The aim is to find the share of Ga replaced by B at which the mean nearest-neighbour distance of AlGa3P4 (P-43m) comes to 2.0437 Å, within 0.0200 Å. Calculations with PET-OMAD-S+D3(BJ) in UPET are used for this. Only the settings 0, 33.3, 66.7 and 100 % are available for runs.

The search begins at 33.3 %, with a result of 2.1327 Å. Since the result lies above the target and the direction is not yet known, a second run is made at 66.7 %, giving 2.0863 Å. The last two runs, joined by a straight line, point to about 97 %. At 100 %, the nearest setting available, the result is 2.0342 Å. This is within the tolerance, and the search ends here.